Our target is a density of states near the Fermi level of 1.241 states/eV per atom for RhRu (C2/m), with a tolerance of 0.005 states/eV per atom. The setting we vary is the biaxial strain in the (100) plane, and each run uses PBE in VASP 6.6.1. The available settings are -1.6, -0.8, 0, +0.8 and +1.6 %. Calculations at any other setting cannot be requested.

We start at 0 % and obtain 1.184 states/eV per atom. This is below the target, and one run does not show which way to go, so a second run is made at −0.8 %. It gives 1.160 states/eV per atom.

The linear estimate from the last two runs is about +1.90 %, so the next run is at +1.6 %, the nearest available setting. It gives 1.238 states/eV per atom. Since this is close enough to 1.241 states/eV per atom, within the tolerance, no further runs are needed. The search took three runs in total.

All runs described so far are summarized below, listed in the order they were performed.

```json
[
  {"strain (%)": 0, "DOS within 0.2 eV of the Fermi level (states/eV per atom)": 1.184},
  {"strain (%)": -0.8, "DOS within 0.2 eV of the Fermi level (states/eV per atom)": 1.160},
  {"strain (%)": 1.6, "DOS within 0.2 eV of the Fermi level (states/eV per atom)": 1.238}
]
```